### Looking through point defects in crystals that contain hafnium for a given maximum gap near the Fermi level

Our task is to find, among 11 point defects in crystals that contain hafnium, a crystal with a maximum gap near the Fermi level of 1.0 eV, within 0.1 eV. Each candidate gets its own rVV10 calculation in the unnamed code.

Earlier calculations already give the change in volume per atom of each candidate, so we list them here.

```
candidate   crystal structure                      defect  change in volume (%)
HfSnSe2S2                P3m1  As-doped, cell of 24 atoms                  0.00
Hf2SnSe3S3               P3m1  Al-doped, cell of 36 atoms                 −2.58
Zr2Hf3SeS9                 Cm  As-doped, cell of 30 atoms                 −0.24
HfS2                CdI2 type  Mg-doped, cell of 27 atoms                 −1.67
HfSe2               CdI2 type   I-doped, cell of 27 atoms                  1.62
HfS3                   P2_1/m  Te-doped, cell of 32 atoms                  2.51
ZrHfTiS6                 P3m1  Se-doped, cell of 36 atoms                  0.74
ZrHf2Se4S2                 Cm  Br-doped, cell of 27 atoms                  0.68
ZrHfO4                  P-4m2                       25% Y                  2.17
HfPtSn2S8                P3m1  Se-doped, cell of 36 atoms                  0.68
Hf2PtS6                 P-3m1   I-doped, cell of 36 atoms                  2.15
```

We lean on a trend from earlier results. In point defects in crystals that contain hafnium, the ones with a larger change in volume per atom mostly show a larger maximum gap near the Fermi level, and that tells us where to look.

We start with Se-doped HfPtSn2S8, and its maximum gap near the Fermi level comes out at 0.6 eV. The result is below the target, so we go for a larger change in volume per atom. With Se-doped ZrHfTiS6, at 0.74 %, we get 0.5 eV. For Se-doped ZrHfTiS6, the value drifts away from the target, which tells us change in volume per atom is not the only thing that counts. We carry on with the search. Since we're below the target, we try I-doped HfSe2, with its larger change in volume per atom of 1.62 %. It gives 0.6 eV. That is too low, so we pick a crystal with a larger change in volume per atom: I-doped Hf2PtS6, at 2.15 %, which gives 0.6 eV. Since we're below the target, we try Te-doped HfS3, with its larger change in volume per atom of 2.51 %. It gives 0.9 eV. So this is the crystal we are looking for, and we stop after five runs.